# Finding the biaxial strain in the (111) plane at which KNbH3 (cubic perovskite) reaches a target maximum zone-centre phonon frequency without LO shift

Calculations with PBEsol in GPAW determine at which biaxial strain in the (111) plane the maximum zone-centre phonon frequency without LO shift of KNbH3 (cubic perovskite) reaches 1478.08 cm⁻¹ within 8.00 cm⁻¹. Computations were restricted to -2, -1, 0, +1 and +2 %.

A first run at −2 % gives 1510.64 cm⁻¹. The first run, at the limit of the available settings, gave too high a value. Only the settings on one side are left, and 0 % is tried next: 1434.04 cm⁻¹. From a straight line through the last two results, the target lies at about −1.1 %. We run at −1 %, the nearest setting available, and obtain 1472.79 cm⁻¹. The result matches the target of 1478.08 cm⁻¹ within tolerance, and no further runs are needed.